## Adjusting biaxial strain in the (111) plane to set the density of Ti3AlN (Pm-3m)

This search determines the biaxial strain in the (111) plane that brings the density of Ti3AlN (Pm-3m) to 4.36 g/cm³, within 0.01 g/cm³. Calculations use PET-OMAD-S and are performed in UPET 0.3.1. Runs are available only at the following settings: -3, -1.5, 0, +1.5 and +3 %.

Run 1, at −1.5 %: 4.56 g/cm³. As stretching a crystal usually lowers its density, a value that is too high indicates on which side to continue. The next run uses 0 % and yields 4.50 g/cm³. A straight line through the two most recent results crosses the target at approximately +3.5 %. Calculated at +3 %: 4.36 g/cm³. This is within the tolerance, and the search ends.